We search for the strain along [11-20] under uniaxial stress that sets the transverse strain of ScAl2InO6 (P-3m1) to -0.3 % within 0.1 %. Each run uses SevenNet-0 in SevenNet. Calculations are available only at -2, -1, +1 and +2 %.

Our first run uses -2 % and returns 0.7 %. The current result is too high. It is known that a crystal that is stretched in one direction usually shrinks across it. This points to +1 %, which yields -0.3 %. This agrees with the target within the tolerance, and the search ends.